The task is to find, among 10 crystals of two elements, one with a density of 7.78 g/cm³, within 0.20 g/cm³. Candidates are calculated one after another with PET-OMAD-S in UPET 0.3.1.

The mean atomic mass of each candidate is already known and is listed below.

| candidate | structure | mean atomic mass (u) |
|---|---|---|
| NbAs | P6_3/mmc | 83.9 |
| TiO2 | P6_3/mmc | 26.6 |
| NbAg3 | Fm-3m | 104.1 |
| ScAg | P4/nmm | 76.4 |
| ZnO | rock salt | 40.7 |
| ZrGa3 | I4/mmm | 75.1 |
| MgZn2 | cubic Laves | 51.7 |
| ZnAl | Cmmm | 46.2 |
| Pt2Sb3 | P6_3/mmc | 151.1 |
| SnP | WC type | 74.8 |

We can use a trend from earlier results for crystals of two elements: those with a higher mean atomic mass mostly show a higher density.

1. Starting with ZnAl, we obtain 4.83 g/cm³.
2. Because the last result is too low, the next choice is NbAs, a crystal with a higher mean atomic mass (83.9 u). It gives 7.87 g/cm³.

This crystal therefore meets the target of 7.78 g/cm³, and the search is complete.